At what strain along [110] under uniaxial stress does the mean nearest-neighbour distance of CaY (CsCl type) reach 3.589 Å, to within 0.002 Å? We answer this with calculations using PBE in VASP 6.6.1. The set of available settings is limited to -3, -2, -1 and 0 %.

At 0 %, the first calculation gives 3.592 Å.

The value so far is too high. Since stretching a crystal usually moves its atoms apart, the next setting should be -1 %, which gives 3.583 Å.

The target of 3.589 Å lies between the results for -1 % and 0 %, which are neighbouring settings, but neither result falls within the tolerance. The closer of the two is 0 %, with 3.592 Å. A straight line between the two results would reach the target at about -0.3 %.